The lattice parameter c of LaNi2Ge2 (Fmmm) is to be brought to 9.894 Å, within 0.020 Å, by adjusting the share of Ge replaced by Si. All runs use PBE in CP2K. Calculations are available only at the following settings: 0, 25, 50, 75 and 100 %.

At 25 %, the initial calculation yields 9.923 Å. A second run is needed to find the direction, the first value being too high. It is made at 0 % and gives 10.014 Å. The last step went the wrong way, so 50 %, on the other side, is tried next. It gives 9.882 Å. With this result inside the tolerance, the search stops. An interpolation between the runs places the exact value of 9.894 Å at approximately 42.7 %.